**Candidate search by transverse speed of sound across crystals of space group R-3m**

This memo reports a search among 11 crystals of space group R-3m for one with a transverse speed of sound of 1.6 km/s, to within 0.1 km/s. Candidates are calculated one after another with PBE using the unnamed code.

From earlier calculations, the mean nearest-neighbour distance of each candidate is:

\begin{tabular}{lr}
\hline
candidate & mean nearest-neighbour distance (Å) \\
\hline
LiBiTe2 & 3.0805 \\
Ti2Nb3N5 & 2.1584 \\
CrAl3Cd2S8 & 2.4491 \\
TaV2B6 & 1.9425 \\
Al4Ni3Ag & 2.5871 \\
Zr3Ta2C5 & 2.2841 \\
CoO & 2.1080 \\
In4SiGe3O14 & 1.9381 \\
La4ZrHf3O14 & 2.1703 \\
KBiS2 & 2.9590 \\
KSbS2 & 2.9059 \\
\hline
\end{tabular}

For crystals of space group R-3m, earlier results link a larger mean nearest-neighbour distance to a lower transverse speed of sound in most cases. The choice of candidates follows that trend. A first calculation for In4SiGe3O14 returns 3.5 km/s. Too high. Moving to a larger mean nearest-neighbour distance, the next candidate is Al4Ni3Ag (2.5871 Å), which gives 3.2 km/s. That is too high, so a crystal with a larger mean nearest-neighbour distance is next: LiBiTe2, with a mean nearest-neighbour distance of 3.0805 Å. It gives 1.6 km/s. This is the crystal the search was looking for, so it ends here.